**The biaxial strain in the (0001) plane required for a set volume per atom in GeSb2Se4 (R-3m)**

We seek the biaxial strain in the (0001) plane at which GeSb2Se4 (R-3m) has a volume per atom of 23.267 Å³, to within 0.020 Å³. The volume per atom is calculated with PBEsol using the unnamed code. Consider only -1.5, -0.75, 0, +0.75 and +1.5 %, since runs at any other setting are not possible here.

The first run, at 0 %, gives 23.424 Å³.

The value so far is too high. Since stretching a crystal usually gives it more volume, the next setting is −1.5 %. It gives 23.273 Å³. Since this agrees with the target 23.267 Å³ within the tolerance, the search stops here.